This entry determines, by PBE calculations in the unnamed plane-wave code, the pressure at which HfSi2 (Cmcm) attains a density of 8.18 g/cm³ within 0.03 g/cm³. Calculations can be done at 0, 0.9, 2.1, 4.5 and 9 GPa and at no other settings.

Beginning with 0.9 GPa, I get 7.98 g/cm³. So far the result is too low. It is known that pressure raises the density. This points me to 2.1 GPa, and that run gives 8.05 g/cm³. A linear estimate from the last two runs puts the target near 4.33 GPa. I run at 4.5 GPa, the closest available setting, and get 8.19 g/cm³. This meets the target of 8.18 g/cm³ within the tolerance, so no further run is needed.